We search for the biaxial strain in its plane that brings the mean nearest-neighbour distance of BiSbS3 (single layer) to 2.7563 Å, allowing 0.0010 Å, using MACE-MPA-0 in MACE. Runs are possible only at -1.6, -0.8, 0, +0.8 and +1.6 %, so the answer is limited to these settings.

A first run at +1.6 % yields 2.7739 Å.

The value so far is too high. Since stretching a crystal usually moves its atoms apart, the next run moves to 0 %. It gives 2.7625 Å.

The straight line through the last two results meets the target at roughly -0.87 %. Running at the nearest setting, -0.8 %, gives 2.7567 Å.

With this, the target is met and the search is complete.